Target: a maximum zone-centre phonon frequency without LO shift of 223.7 cm⁻¹ (within 5.0 cm⁻¹) among 12 crystals that contain tellurium. Candidates are calculated one at a time with LDA using CP2K 2026.2. The candidates and their mean atomic masses, known in advance:

| candidate | structure | mean atomic mass (u) |
|---|---|---|
| NiTe2 | CdI2 type | 104.63 |
| Ga4Te2SeS | P3m1 | 80.64 |
| SbAsTe2Se | P2_1/m | 106.17 |
| Ga2TeSe | P-6m2 | 86.50 |
| Hg2TeS | P4/mmm | 140.21 |
| In4TeSeS2 | P3m1 | 91.25 |
| BiSbTeSe2 | P2/m | 123.26 |
| Cd2TeS | P-4m2 | 96.12 |
| Zn4TeSeS2 | P3m1 | 66.53 |
| HgZnTe2 | P-4m2 | 130.29 |
| InTe | I4/mcm | 121.21 |
| Rb2HgSnTe4 | I-42m | 125.08 |

Within crystals that contain tellurium, earlier data link a higher mean atomic mass with a lower maximum zone-centre phonon frequency without LO shift in most cases. This guides the choice, and the rule is not applied beyond crystals that contain tellurium.

First candidate: Zn4TeSeS2, giving 341.3 cm⁻¹. Above target, so a higher mean atomic mass is needed. SbAsTe2Se, at 106.17 u, gives 201.1 cm⁻¹. Drawing a straight line through the last two results gives a mean atomic mass near 99.78 u. Cd2TeS, with 96.12 u, is the closest left and gives 245.2 cm⁻¹. By linear estimate from the last two results, the target lies near a mean atomic mass of 101.02 u. The closest remaining candidate, NiTe2 at 104.63 u, gives 226.0 cm⁻¹. This crystal is the one sought, and the search ends after four runs.